The aim was to find the pressure at which the lattice parameter a of InAgSe2 (I-42d) reached 5.9714 Å, within 0.0080 Å. This was determined by calculations with PBE+D4 in CP2K. Runs were possible only at the following settings: 0, 1.5, 3 and 6 GPa.

The first run, at 1.5 GPa, gave 6.0732 Å.

The current value was too high, and because pressure usually shortens the lattice parameters, the search turned to the side this implied. At 3 GPa the result was 6.0314 Å.

Drawing a straight line through the two most recent results gave an estimate of about 5.2 GPa. At 6 GPa, the nearest setting available, the value was 5.9730 Å.

This met the target of 5.9714 Å within the tolerance, and no further runs were made.